This section determines the pressure at which the volume per atom of ZnSiN2 (P3m1) equals 10.395 Å³ to within 0.020 Å³, using AM05 calculations in SIESTA 5.4.2. Runs can be performed at 0, 1.5, 3, 4.5 and 6 GPa and at no other settings.

At 0 GPa, the first calculation yields 10.466 Å³.

The current value is too high. It is known that pressure lowers the volume per atom. The search therefore moves to 3 GPa, which yields 10.299 Å³.

The straight line through the two most recent results meets the target at roughly 1.3 GPa. At 1.5 GPa, the nearest setting that can be used, the calculation gives 10.381 Å³.

This value meets the target of 10.395 Å³ within the tolerance, and no further run is needed.